### Pressure and the minimum direct gap of NaCNO (R3m)

We seek the pressure at which NaCNO (R3m) has a minimum direct gap of 6.216 eV, within 0.010 eV. The answer comes from HSE06@PBE calculations in GPAW. These calculations start from structures relaxed beforehand with r2SCAN. We can compute results at 0, 2, 4 and 8 GPa, and at no other setting.

First, a run at 0 GPa. It gives 6.132 eV. The search started from an extreme setting. That run gave a value that was too low. All remaining settings therefore lie on one side. The next choice was 4 GPa, which gave 6.283 eV. A linear estimate from the last two runs points to about 2.2 GPa. We run the closest setting, 2 GPa, and get 6.217 eV. The result lies within the tolerance. No further runs are needed.